### Finding the strain along [001] under uniaxial stress at which AlP (zinc blende) reaches a set minimum direct gap

Question: at which strain along [001] under uniaxial stress does the minimum direct gap of AlP (zinc blende) reach 3.024 eV, within 0.006 eV? I answer it with PBEsol calculations in VASP. Runs are possible at 0, +0.8, +1.6 and +2.4 % only, so I have to work with those points.

Run 1, at +1.6 %, gives 3.071 eV. Too high. With a single run I cannot tell the direction, so I make a second run at +0.8 %, which gives 3.113 eV. Taking the last two points as a straight line puts the target at roughly +2.50 %, so I go to +2.4 %, the nearest setting. It gives 3.026 eV. That is within the tolerance, so I stop here after three runs.